Goal: a formation energy of -1.311 eV/atom for TaVN2 (P-6), within 0.001 eV/atom, by adjusting the share of Ta replaced by Nb. Calculations: PBEsol, Quantum ESPRESSO 7.5. I have 0, 33.3, 66.7 and 100 % to choose from when setting up runs, and nothing in between.

First run: 0 %, result -1.315 eV/atom. Since the starting setting was already an extreme one and the result was too low, I could only move in one direction. The next run, with 33.3 %, gives -1.311 eV/atom. This meets the target of -1.311 eV/atom within the tolerance, and I stopped after two runs.